**Candidates among crystals that contain oxygen for a set cohesive energy**

Among 11 crystals that contain oxygen, we look for one with a cohesive energy of 4.84 eV/atom ± 0.10 eV/atom. Candidates are calculated one by one with r2SCAN in VASP. The table lists the known mean atomic mass of every candidate.

\begin{tabular}{lr}
\hline
candidate & mean atomic mass (u) \\
\hline
BaBiAsO6 (P312) & 57 \\
Ca2CdO3 (P-3m1) & 40 \\
Al2O3 (Cmc2\_1) & 20 \\
MgP2O6 (C2/m) & 20 \\
K2BiSbO4 (C2) & 59 \\
BeO (wurtzite) & 13 \\
AgGeBO4 (I-4) & 36 \\
CaBiAsO6 (P312) & 47 \\
Ba2SiO4 (I4/mmm) & 52 \\
GaAgO2 (R-3m) & 52 \\
SeO3 (R-3c) & 32 \\
\hline
\end{tabular}

Among crystals that contain oxygen, a higher mean atomic mass has mostly gone with a lower cohesive energy in earlier results, and the search uses this.

The search starts with BeO, which yields 6.29 eV/atom. Since the value exceeds the target, we pick AgGeBO4, with a higher mean atomic mass of 36 u. Its result is 5.12 eV/atom. By a linear estimate, the target corresponds to a mean atomic mass of about 42 u. The next candidate is Ca2CdO3, nearest at 40 u, which gives 4.86 eV/atom. That matches the target of 4.84 eV/atom, and the search among the crystals stops here.